Among 9 crystals of space group R-3m, I wanted to find one with a transverse speed of sound of 2.40 km/s, allowing 0.07 km/s. Rather than calculating all of them, I computed the transverse speed of sound with SevenNet-l3i5 in SevenNet 0.13.0 for one candidate after another.

The table below gives the volume per atom for each candidate, as obtained in earlier calculations.

```
candidate   volume per atom (Å³)
Pb2SeS                    28.583
Al4CoIr2                  14.682
Sc3AlCu2O8                11.536
Y4Zr3HfO14                13.481
CoNiW2Si2                 14.638
MgPtO2                    11.789
ScAlSiO                   16.049
CdSnAs2                   23.545
Zr2CO                     12.903
```

In earlier results for crystals of space group R-3m, the volume per atom and the transverse speed of sound have mostly moved in opposite directions, a larger volume per atom going with a lower transverse speed of sound. I follow this trend in picking the next candidate.

I began with Zr2CO, for which the transverse speed of sound comes out as 3.41 km/s.

Since the value exceeds the target, the next candidate should have a larger volume per atom. I chose CdSnAs2 (23.545 Å³) and obtained 1.72 km/s.

As the value is too low, I went on to ScAlSiO, whose volume per atom of 16.049 Å³ is smaller. The calculation gives 3.09 km/s.

The search therefore ends without a match. Taken together with the rule I followed in choosing candidates, the results so far place the wanted crystal at a volume per atom between 16.049 Å³ and 23.545 Å³, yet none of the candidates I have not tried falls in that interval. The nearest result came from CdSnAs2, at 1.72 km/s.